Finding the strain along [100] under uniaxial stress that gives Zr3Hf4C3N4 (I4mm) a target uniaxial stress

At which strain along [100] under uniaxial stress does the uniaxial stress of Zr3Hf4C3N4 (I4mm) come to -8.6 GPa, within 0.8 GPa? To answer this, PBE calculations are run in Quantum ESPRESSO at several settings. Calculations are possible at -2, -1, +1 and +2 %. Settings in between these values are not covered.

The search starts at -1 %, where the result is -4.2 GPa.

So far the value is too high. It is known that more stretching needs more tensile stress, and this points to -2 % as the next setting. The run there returns -8.7 GPa. That is close enough to the target of -8.6 GPa, and the search stops after two runs.